**Exercise: the strain along [100] under uniaxial stress that gives Al2AsN (P4/mmm) a chosen density**

At what strain along [100] under uniaxial stress is the density of Al2AsN (P4/mmm) equal to 4.489 g/cm³, within 0.006 g/cm³? We answer with PBE+D3(BJ) runs in GPAW. The available settings are limited to -4.5, -3, -1.5 and 0 %.

Run 1, at 0 %, gives 4.383 g/cm³. The value is too low. We know that stretching a crystal usually lowers its density, so −1.5 % is the setting to try, and it yields 4.413 g/cm³. A straight line through the last two runs reaches the target at about −5.3 %. The nearest available setting is −4.5 %, which gives 4.493 g/cm³. This is within the tolerance, and the search stops here, after three runs.